Search for the thickness of a film with (10-10) faces that gives InSb (wurtzite) the wanted band gap

Here the question is at what thickness of a film with (10-10) faces the band gap of InSb (wurtzite) comes to 1.13 eV within 0.04 eV, and it is answered by PBEsol calculations run in VASP. At 4, 8, 12 and 15.9 Å, and at no other setting, runs could be performed.

Starting at 8 Å, the calculation yields 0.66 eV. To see which way to move from a value that is too low, the setting is changed to 15.9 Å, where the result is 0.38 eV.

Because the previous change moved the result away from the target, the setting is taken to the opposite side, 4 Å, giving 1.12 eV. The result meets the target of 1.13 eV within the tolerance, which ends the search.